We now ask at which biaxial strain in the (0001) plane the mean nearest-neighbour distance of HfWS4 (P-6m2) reaches 2.484 Å, to within 0.001 Å, and we answer this with calculations using rev-vdW-DF2 in VASP. In answering this, we are restricted to the settings at which a run can be made, namely -1.6, -0.8, 0, +0.8 and +1.6 %.

The first run, at +1.6 %, gives 2.498 Å. So far the result is too high. Physics tells us that stretching a crystal usually moves its atoms apart, and following that hint we move to +0.8 %, where the value comes out at 2.491 Å.

If we draw a straight line through the last two results, it meets the target at roughly 0.00 %. We therefore run at 0 %, the closest setting available, and obtain 2.484 Å. The result therefore lies close enough to the target of 2.484 Å, and we stop after three runs.